### The band gap of KNa2Sb (Heusler) as a function of the pressure

We determine, through calculations with PBEsol in VASP, the pressure at which the band gap of KNa2Sb (Heusler) equals 1.03 eV within 0.03 eV. Runs were possible at 0, 1.5, 3 and 6 GPa and at no other settings, which limits the question to these points.

The first run, at 3 GPa, gives 1.28 eV. This is too high, and a single run does not show which way to go, so a second run is made at 6 GPa. It gives 1.42 eV. Since the last change took the result further from the target, we try 0 GPa on the other side and obtain 0.77 eV.

Since the target falls between the values at 0 GPa and 3 GPa, we try 1.5 GPa, which lies in between, and obtain 1.04 eV. The value is therefore acceptable, and the search concludes after four runs in total. By interpolation between the runs, the setting for exactly 1.03 eV is about 1.44 GPa.